### Finding the biaxial strain in the (0001) plane at which Cs2O (R-3m) reaches a chosen volume per atom

Suppose we need Cs2O (R-3m) with a volume per atom of 32.3 Å³, within 0.1 Å³. Which biaxial strain in the (0001) plane achieves this? Calculations with PBEsol in VASP 6.6.1 will tell. Calculations are available only at the following settings: -3.6, -2.4, -1.2 and 0 %.

A first calculation at 0 % returns 33.8 Å³. The value so far is too high. Because stretching a crystal usually gives it more volume, the next setting should lie on the side this indicates, so we try −1.2 %. It gives 33.5 Å³. That step went the right way but not far enough, so the next run is at −2.4 %, further on. It gives 33.0 Å³. A straight line through the last two runs reaches the target at about −4.1 %. The nearest available setting is −3.6 %, which gives 32.3 Å³. That value lies close enough to the target of 32.3 Å³, and the search stops after four runs.